Effect of pressure on the entropy at 298 K of Mg2Si (antifluorite)

At which pressure does the entropy at 298 K of Mg2Si (antifluorite) reach 24.5 J/(K·mol of atoms), within 0.1 J/(K·mol of atoms)? Calculations with PBEsol in VASP 6.6.1 answer this. The data set covers 0, 2, 4 and 6 GPa and no other settings.

The search begins at 0 GPa, with a result of 25.4 J/(K·mol of atoms). The first run used a setting at one end of the range. Its result was too high. Only settings on one side are left. The next run uses 2 GPa and gives 24.5 J/(K·mol of atoms). The target is met within the tolerance. The search ends after two runs.